### Search over biaxial strain in the (110) plane for a wanted volume per atom of La3In (Cu3Au type)

The question was at which biaxial strain in the (110) plane the volume per atom of La3In (Cu3Au type) reaches 33.5 Å³, within 0.1 Å³. It was answered by calculations with PBE in the unnamed code. Runs can only be carried out at the following settings: -2, -1, 0, +1 and +2 %.

At −1 %, the first run gave 32.3 Å³.

So far the value is too low. The next setting, 0 %, was picked on the side indicated by the fact that stretching a crystal usually gives it more volume, and it gave 32.7 Å³.

From a straight line through the last two runs, the target is expected at about +2.0 %. The closest available setting is +2 %, and it gave 33.6 Å³.

The tolerance is met by this value, so the search was concluded.